We look for the biaxial strain in the (001) plane that brings the volume per atom of ZrHfO4 (I4_1/a) to 12.22 Å³, to within 0.04 Å³, calculating with PBE in CP2K. Calculations were possible only at 0, +1.5, +3 and +4.5 %.

We start at 0 %, which gives 11.40 Å³. The value so far is too low. Since stretching a crystal usually gives it more volume, the next setting should lie on the side that corrects this, so we try +3 %, which gives 11.96 Å³. A straight line through the last two runs reaches the target at about +4.4 %. The nearest available setting is +4.5 %, which gives 12.20 Å³. That is close enough to the target of 12.22 Å³, and the search stops after three runs.

The table below lists all the runs described above, in the order in which they were made.

| strain (%) | volume per atom (Å³) |
|---|---|
| 0 | 11.40 |
| 3 | 11.96 |
| 4.5 | 12.20 |